## Which share of P replaced by Ge gives AlInP2 (P-4m2) the lattice parameter c we want?

At which share of P replaced by Ge does the lattice parameter c of AlInP2 (P-4m2) reach 5.767 Å, to within 0.010 Å? Calculations with PET-OMAD-S in UPET can answer that. The search is confined to 0, 6.25, 12.5 and 25 %, as these are the only settings at which runs can be made.

At 6.25 %, the starting point, the result is 5.712 Å.
That is too low, and one run does not show which way to go, so a second run is made at 12.5 %. It gives 5.769 Å.
Close enough: the search is complete.
Strictly, interpolation between the runs suggests 5.767 Å is hit at about 12.28 %.